The task is to pick, from 10 crystals with the cubic perovskite structure, a crystal with a bulk modulus of 176.1 GPa within 7.0 GPa. We calculate the bulk modulus with SCAN in VASP, one candidate at a time. The following table gives the mean nearest-neighbour distance of the candidates, as found in earlier calculations.

\begin{tabular}{lr}
\hline
candidate & mean nearest-neighbour distance (Å) \\
\hline
CsCuCl3 & 2.662 \\
PbZrO3 & 2.249 \\
CsPbCl3 & 3.050 \\
ZrSnO3 & 2.242 \\
BaTaO3 & 2.216 \\
CsCaCl3 & 2.916 \\
PbTiO3 & 2.129 \\
SrZrO3 & 2.244 \\
CsHgCl3 & 2.875 \\
MgTiO3 & 2.063 \\
\hline
\end{tabular}

Since earlier results for crystals with the cubic perovskite structure show that a larger mean nearest-neighbour distance mostly goes with a lower bulk modulus, this trend serves as a guide in the search.

A first calculation for SrZrO3 yields a bulk modulus of 168.4 GPa.

The result is too low. Following the rule of thumb, we pick BaTaO3, which has a smaller mean nearest-neighbour distance of 2.216 Å, and obtain 195.8 GPa.

This is too high, so we turn to a crystal with a larger mean nearest-neighbour distance: ZrSnO3, with 2.242 Å. It gives 172.1 GPa.

The result agrees with 176.1 GPa within the tolerance, so this is the crystal that was sought.